At which pressure does the density of Al4GeC2 (R3m) come to 3.36 g/cm³, within 0.01 g/cm³? I answered this with PBE calculations in VASP 6.6.1. The settings are limited to 0, 1.5, 3 and 6 GPa, so any run has to use one of them.

At 0 GPa, the first run gave 3.32 g/cm³. The current value is too low. Pressure raises the density, so I chose 3 GPa as the next setting. It gave 3.43 g/cm³.

A straight line through the last two runs reaches the target at about 1.1 GPa. The nearest setting available is 1.5 GPa, and it gave 3.38 g/cm³. No setting met the tolerance. The target of 3.36 g/cm³ lies between the results for 0 GPa and 1.5 GPa, which are neighbouring settings, but neither result is close enough. The closer of the two is 1.5 GPa, at 3.38 g/cm³. A straight line between the two results reaches the target at about 1.0 GPa.